The task is to identify, among 11 films that contain nickel, one with a maximum atomic spin moment of 1.7 μB within 0.1 μB. Calculations with vdW-DF in SIESTA are carried out for one candidate at a time. Before the present calculations, PBEsol had been used to relax the crystal structures. For each candidate, the density of states near the Fermi level has been determined in earlier calculations. These values are as follows.

```json
[
  {"candidate": "MnNi3(311)", "crystal structure": "Cu3Au type", "film": "4.2 Å", "DOS within 0.2 eV of the Fermi level (states/eV per atom)": 1.16},
  {"candidate": "Ni2Pd(001)", "crystal structure": "C2/c", "film": "10.5 Å", "DOS within 0.2 eV of the Fermi level (states/eV per atom)": 1.63},
  {"candidate": "CoNiB(110)", "crystal structure": "Fmmm", "film": "7.1 Å", "DOS within 0.2 eV of the Fermi level (states/eV per atom)": 0.98},
  {"candidate": "CoNi2(0001)", "crystal structure": "CdI2 type", "film": "18.0 Å", "DOS within 0.2 eV of the Fermi level (states/eV per atom)": 1.23},
  {"candidate": "Fe3Ni(111)", "crystal structure": "Cu3Au type", "film": "8.0 Å", "DOS within 0.2 eV of the Fermi level (states/eV per atom)": 1.14},
  {"candidate": "Fe3Co2Ni(110)", "crystal structure": "P4/mmm", "film": "8.0 Å", "DOS within 0.2 eV of the Fermi level (states/eV per atom)": 0.70},
  {"candidate": "CoNiRu(010)", "crystal structure": "P2_1/m", "film": "3.8 Å", "DOS within 0.2 eV of the Fermi level (states/eV per atom)": 1.73},
  {"candidate": "FeNi(110)", "crystal structure": "P4/mmm", "film": "10.5 Å", "DOS within 0.2 eV of the Fermi level (states/eV per atom)": 0.88},
  {"candidate": "CoNi6(100)", "crystal structure": "C2/m", "film": "9.9 Å", "DOS within 0.2 eV of the Fermi level (states/eV per atom)": 1.41},
  {"candidate": "Al2FeNi3(110)", "crystal structure": "–", "film": "12 Å, Fe at the surface", "DOS within 0.2 eV of the Fermi level (states/eV per atom)": 0.65},
  {"candidate": "AlFeNi2(110)", "crystal structure": "–", "film": "8 Å, Fe at the surface", "DOS within 0.2 eV of the Fermi level (states/eV per atom)": 0.89}
]
```

The choice among the candidates draws on earlier results for films that contain nickel, in which those with a higher density of states near the Fermi level mostly have a smaller maximum atomic spin moment.

The first candidate is FeNi(110), whose maximum atomic spin moment comes out as 2.9 μB. Since the value exceeds the target, the next candidate was chosen with a higher density of states near the Fermi level. This is CoNi2(0001), at 1.23 states/eV per atom, and the result was 1.7 μB. This crystal is therefore the one sought, and the search is concluded after two runs.